For ZrGa2 (Cmmm), the question is at which share of Zr replaced by Hf the distance to the site's neighbours reaches 2.925 Å, within 0.001 Å. Calculations with PET-OMAD-S in UPET answer it one run at a time. The calculations can only be carried out at a fixed set of settings, namely 0, 8.33, 12.5 and 25 %.

We begin at 8.33 %, which gives 2.917 Å. Since the result lies below the target and one run says nothing about the trend, a second run follows at 25 %. The result is 2.915 Å. Moving in that direction did not help, so we try 0 % on the opposite side and obtain 2.925 Å. The value now falls within the accepted range around the target, so the search is complete after three runs.